## HfSn3O8 (Pmmm): setting the volume per atom through the choice of biaxial strain in the (010) plane

I searched for the biaxial strain in the (010) plane that gives HfSn3O8 (Pmmm) a volume per atom of 12.87 Å³, accepting a deviation of 0.04 Å³. All runs used PBEsol with VASP. Calculations can only be run at the following settings: 0, +1.5, +3 and +4.5 %.

At 0 %, the calculation gives 12.26 Å³.

Because stretching a crystal usually gives it more volume, and the current value is too low, the appropriate next step is +3 %. The run there gives 12.85 Å³.

This meets the target within the tolerance. The search is complete after two runs.